To find a mean nearest-neighbour distance of 2.4996 Å within 0.0300 Å among 14 crystals that contain tantalum, we calculated the candidates one at a time with PBEsol in VASP 6.6.1.

We already have the mean atomic mass for all candidates, as shown here:

| candidate | structure | mean atomic mass (u) |
|---|---|---|
| TaRe2 | I4/mmm | 184.5 |
| MgTaNbO6 | P4_2nm | 43.8 |
| TaNb4P5 | P-6m2 | 70.7 |
| TaVNi4 | Pmmn | 77.8 |
| TaGe | zinc blende | 126.8 |
| HfTa2W3C6 | Pm | 97.0 |
| Ta4AlInC2 | P-6m2 | 111.2 |
| TaMnFe | Amm2 | 97.2 |
| TaO | rock salt | 98.5 |
| HfTa2VO8 | C222 | 59.9 |
| TaBi2PO8 | P2/c | 63.2 |
| LuZrTaV | Pmm2 | 124.5 |
| TaH2 | fluorite | 61.0 |
| Ta4AlTe4Se4 | F-43m | 121.3 |

Among crystals that contain tantalum, a higher mean atomic mass has mostly gone with a larger mean nearest-neighbour distance in earlier results, and the search uses that as a guide.

A first calculation for Ta4AlInC2 gives a mean nearest-neighbour distance of 2.3565 Å. Too low. We move to a higher mean atomic mass and try TaGe (126.8 u), which gives 2.5078 Å. That matches the target of 2.4996 Å, so the search ends here.